Going through crystals that contain indium to hit a chosen formation energy

Out of 8 crystals that contain indium, which one has a formation energy of -0.3981 eV/atom, within 0.0800 eV/atom? We calculate formation energy one candidate at a time with PBE in VASP 6.6.1.

Let's start from what we have: the mean nearest-neighbour distance of every candidate, known from earlier calculations.

| candidate | structure | mean nearest-neighbour distance (Å) |
|---|---|---|
| HfIn2GeO7 | Cm | 1.90 |
| Ca4InBi | P4mm | 3.27 |
| InSn5 | F222 | 3.06 |
| Y2InPdSi4 | P4/mmm | 2.91 |
| Zn2Al2GaInO8 | Pm | 1.95 |
| In4P3N | P-43m | 2.38 |
| Zn3In2Ni3 | Pmm2 | 2.57 |
| ScInN2 | R3m | 2.13 |

Looking at earlier results for crystals that contain indium, we see that a larger mean nearest-neighbour distance usually comes with a higher formation energy. That tells us where to look.

Our first calculation is for InSn5, and it gives 0.0408 eV/atom. Too high. Next is Y2InPdSi4, whose mean nearest-neighbour distance is smaller at 2.91 Å, and it gives -0.3587 eV/atom. That's within the tolerance of the target, so we have found our crystal.